**Biaxial strain in the (110) plane as a route to a target band gap in ScVO4 (I4_1/amd)**

The question here is the biaxial strain in the (110) plane at which ScVO4 (I4_1/amd) attains a band gap of 2.69 eV, within 0.01 eV, and it is answered by calculations with PBEsol in Quantum ESPRESSO. Runs could be performed at -3, -1.5, 0, +1.5 and +3 % and at no other settings.

At −1.5 %, the first run yields 2.65 eV.

A second run at −3 % is needed, because the value is too low and one run does not reveal which way to move. It gives 2.69 eV. That result is within the tolerance, and no further runs were needed.